The question is which biaxial strain in the (001) plane gives Cu2B2SeS3 (C2) a volume per atom of 15.3 Å³, within a tolerance of 0.1 Å³. Each step is a calculation with PET-OMat-S, carried out in UPET. Runs are available at -2, -1, 0, +1 and +2 % and at no other settings.

To begin with, a run at 0 % gives 14.9 Å³. So far the result is too low. Physics offers a guide here: stretching a crystal usually gives it more volume. Following that hint, the next run uses +1 % and yields 15.1 Å³. On a linear estimate, the target lies at about +2.0 %. The nearest setting that can be used is +2 %, and it gives 15.3 Å³. That falls inside the tolerance, which brings the search to a close.